**Screening films with (001) faces by their electron affinity**

Which of 13 films with (001) faces has an electron affinity of 1.361 eV, within 0.100 eV? To find out, we calculate the electron affinity with HSE06@PBE in GPAW, one candidate at a time. The structures themselves come from an earlier relaxation with PBE, not from the method used for the properties. Earlier calculations already give the band gap of each candidate, as listed in the following table.

| candidate | crystal structure | film | band gap (eV) |
|---|---|---|---|
| Si2Ge(001) | C2/m | 13.5 Å, H-capped | 1.4 |
| SnS2(001) | Fd-3m | 5.3 Å | 2.1 |
| CaSe(001) | rock salt | 14.9 Å | 3.3 |
| Mg2ZnO3(001) | Immm | 18.1 Å | 3.1 |
| KBr(001) | rock salt | 6.7 Å | 5.4 |
| SiGe(001) | Pmma | 5.6 Å, H-capped | 2.6 |
| ZnS2(001) | Pa-3 | 6.0 Å | 2.5 |
| CsGaS2(001) | C2/c | 8.3 Å | 3.6 |
| MgF2(001) | rutile | 6.2 Å | 8.4 |
| CaO(001) | rock salt | 14.5 Å | 4.3 |
| PbSe(001) | rock salt | 12.4 Å | 1.4 |
| AgCl(001) | rock salt | 16.8 Å | 2.5 |
| PbTe(001) | rock salt | 13.1 Å | 1.5 |

A useful guide here comes from earlier results for films with (001) faces. In these, a larger band gap is mostly found together with a smaller electron affinity, and we chose candidates accordingly.

Our first choice is Si2Ge(001), with a calculated electron affinity of 3.437 eV.

This is too high, so we next take a crystal with a larger band gap: KBr(001), whose band gap is 5.4 eV. It gives 1.421 eV.

This is the crystal we were looking for, so the search ends here after two runs.